The task is to identify which of 9 crystals that contain nitrogen has a band gap of 2.9 eV, within 0.2 eV. The band gap is calculated for one candidate at a time with PBE0 in VASP 6.6.1. The calculations were performed on structures that had been relaxed beforehand with PBE. Each candidate is listed below together with its known mean atomic mass.

| candidate | structure | mean atomic mass (u) |
|---|---|---|
| Si3N4 | Fd-3m | 20.0 |
| Sc2AlGaN4 | Cm | 30.3 |
| In2PN | P-4m2 | 68.7 |
| Y3ScAl6In2N12 | P31m | 36.3 |
| Al2GaP2N | P3m1 | 33.3 |
| Al2InN3 | P3m1 | 35.1 |
| ScGa3N4 | Pm-3m | 38.8 |
| GaAlN2 | P-4m2 | 31.2 |
| Si3N4 | P6_3/m | 20.0 |

For crystals that contain nitrogen, earlier results indicate that the band gap is mostly smaller where the mean atomic mass is higher. This trend is used to select the next candidate. The search begins with Si3N4 (P6_3/m). Its band gap is calculated as 6.4 eV. To lower the result, the next crystal has a higher mean atomic mass: ScGa3N4, at 38.8 u. Its calculation gives 1.8 eV. The linear estimate based on the last two results corresponds to a mean atomic mass of approximately 34.3 u. The next candidate is therefore Al2InN3, with 35.1 u, which gives 2.9 eV. This is the crystal in question, and no further candidates are examined.